# Finding the biaxial strain in the (001) plane at which TaRuWMo (F-43m) reaches a target density

Here the task is to tune the biaxial strain in the (001) plane until the density of TaRuWMo (F-43m) is 14.83 g/cm³, within 0.03 g/cm³. The runs are done with AM05 in VASP. The available runs cover 0, +1, +2 and +3 %, and no other settings.

The calculation at +3 % comes out at 14.65 g/cm³.
We move to +1 %, since the value so far is too low and stretching a crystal usually lowers its density. This run gives 15.01 g/cm³.
The linear estimate from the last two runs is about +2.0 %. Of the available settings, +2 % is nearest. It gives 14.83 g/cm³.
This is within the tolerance, so the search ends here.